Here 8 films with (11-20) faces that contain arsenic are searched for an electron affinity of 3.9 eV, within 0.1 eV. r2SCAN+D3(BJ) runs in VASP 6.6.1 take them one after another. These calculations used structures already relaxed with PBEsol.

Candidates and their band gap, from earlier calculations:

```
candidate         crystal structure                    film  band gap (eV)
AlInAsP(11-20)                 P3m1                   8.2 Å           1.98
In3As2N(11-20)                 P3m1                   8.1 Å           0.75
Al3As2P(11-20)                 P3m1                   4.0 Å           2.34
Cd4AsPCl2(11-20)                  –  9 Å, As at the surface           1.18
AlAs(11-20)                wurtzite                   6.0 Å           1.25
Al5Sb4As(11-20)                 R3m                   8.6 Å           0.98
Ga3In2As5(11-20)                R3m                   8.2 Å           1.32
AlGaAsN(11-20)                  R3m                   7.1 Å           0.71
```

For films with (11-20) faces that contain arsenic, a larger band gap has mostly come with a smaller electron affinity in earlier results, and the choice uses this.

Al3As2P(11-20) comes first, with an electron affinity of 3.7 eV. To bring the value up, the next candidate has a smaller band gap: AlInAsP(11-20) (1.98 eV). It returns 3.7 eV. The last result is below the target, so the search moves to a smaller band gap. Ga3In2As5(11-20), with 1.32 eV, gives 3.9 eV. With this result, the crystal sought is identified.